**Finding a match for a given band gap in crystals of space group P-42_1m that contain oxygen**

Task: find which of 9 crystals of space group P-42_1m that contain oxygen has a band gap of 0.571 eV, within 0.100 eV. The band gap is calculated for one candidate at a time, with PBE in the unnamed plane-wave code. Earlier calculations give the mean nearest-neighbour distance of each candidate:

```
candidate   mean nearest-neighbour distance (Å)
La2Si3N4O3                                 1.83
Lu2Si3N4O3                                 1.79
Y2Si3N4O3                                  1.80
SiGeO4                                     1.80
IrWO4                                      1.96
Sc2Si3N4O3                                 1.76
AlGaSeO6                                   1.86
TiWO4                                      1.97
TiSiO4                                     1.81
```

The choice follows a trend seen in earlier results. For crystals of space group P-42_1m that contain oxygen, those with a larger mean nearest-neighbour distance mostly have a smaller band gap. We start with TiWO4. Result: 0.000 eV. Too low. Next is a crystal with a smaller mean nearest-neighbour distance: IrWO4, at 1.96 Å. It gives 0.000 eV. Too low, so we look for a smaller mean nearest-neighbour distance. AlGaSeO6 has 1.86 Å. It gives 0.554 eV. This is the crystal that was looked for. The search ends after three runs.